Finding a wanted band gap among crystals of space group C222_1

Among 12 crystals of space group C222_1, I look for one with a band gap of 0.984 eV, allowing 0.200 eV either way. Each candidate is calculated separately with PBEsol in Quantum ESPRESSO.

The table below gives the mean atomic mass of each candidate, which is known in advance.

```
candidate   mean atomic mass (u)
Zn3Te2Se                    88.4
Na2HgSiO4                   42.3
AlGa2Sb2As                  80.8
Al3SbAsP                    51.4
AlPO4                       20.3
CsCuCl3                     60.6
BaSrSi4                     56.2
GaPO4                       27.4
SiCO4                       17.3
SnO2                        50.2
GeO2                        34.9
SiO2                        20.0
```

Earlier results on crystals of space group C222_1 link a higher mean atomic mass to a smaller band gap in most cases, and I rely on that when picking candidates. First I calculate SiO2, which gives 5.605 eV. That is too high, so I turn to a crystal with a higher mean atomic mass: CsCuCl3, whose mean atomic mass is 60.6 u. It gives 0.377 eV. From the last two results, a straight line suggests a mean atomic mass near 55.9 u. I take BaSrSi4, the nearest of those left at 56.2 u, and obtain 0.000 eV. I expected BaSrSi4 to come closer, but its result moved away from the target. The mean atomic mass is clearly not all that counts, so I continue. To bring the value up, I go to a crystal with a lower mean atomic mass: SnO2 (50.2 u). It gives 2.160 eV. Fitting a straight line through the two latest results, I estimate a mean atomic mass of about 53.5 u. No remaining crystal is closer than Al3SbAsP, with 51.4 u, which gives 0.987 eV. With this crystal I have found the one with 0.984 eV, after five runs in all.